Goal: an ionisation energy of 5.2 eV, within 0.2 eV, among 12 films with (010) faces. Method: r2SCAN in the unnamed code, applied to one candidate after another. The following table lists the band gap of the candidates. All values come from earlier calculations.

```
candidate          crystal structure    film  band gap (eV)
LuTaO4(010)                       Pc  15.1 Å          4.169
NbGaO4(010)                     Cmmm   6.7 Å          3.381
ScAlN2(010)                   Pna2_1   6.8 Å          2.958
CaO2(010)                       C2/c   8.9 Å          2.587
YSc2N3(010)                     C2/m   9.9 Å          0.964
Mg2Zn2CdTe5(010)                Imm2   6.7 Å          2.208
SrS3(010)                       Aea2   8.1 Å          1.774
Ga3In3Sb2As4(010)                 Cm   6.4 Å          0.290
ScIn2Cu3O6(010)                 C2/m  14.8 Å          0.842
AlGa3P2N2(010)                    Cm   5.3 Å          1.230
ZnHg2Te3(010)                   Imm2   6.7 Å          1.301
Cs2CuAuO2(010)                  C2/m  11.6 Å          1.131
```

Earlier results on films with (010) faces help here. Where the band gap is larger, the ionisation energy is mostly higher. The next candidate is chosen on this basis.

We start with Mg2Zn2CdTe5(010). The result is 5.6 eV. We are above the target. We pick a crystal with a smaller band gap. That is ZnHg2Te3(010), with 1.301 eV, and it gives 5.2 eV. That crystal meets the target of 5.2 eV. The search ends after two runs.